Target: a band gap of 5.0 eV, within 0.2 eV, among 8 crystals of space group C2. Each candidate is calculated separately with HSE06 in VASP 6.6.1. The crystal structures were relaxed with PBE beforehand.

The candidates, with their mean atomic mass, which is known already:

```
candidate	mean atomic mass (u)
Al2Cu2SbPCl2	51
Hf2GeO6	58
ZrSnSe2S2	72
HfSiSn2O8	48
YScSi2O7	27
Ti2GeO6	29
MgSc6HfO12	33
Zr2GeO6	39
```

For crystals of space group C2, previous results show the band gap is mostly smaller where the mean atomic mass is higher. We use this to pick the next candidate. Ti2GeO6 goes first and comes out at 5.3 eV. Too high. Going to a higher mean atomic mass, I picked MgSc6HfO12 (33 u), which gives 5.4 eV. With MgSc6HfO12, the result moved off target despite its mean atomic mass. The search goes on. Since the value lies above the target, the search picks Zr2GeO6, whose mean atomic mass of 39 u is higher. It gives 6.1 eV. Against the rule of thumb, Zr2GeO6 moved away from the target. Mean atomic mass is a guide, not the whole story. Since the last result is too high, tried HfSiSn2O8 (a higher mean atomic mass, 48 u) and got 5.0 eV. That is the one. Finished after four runs.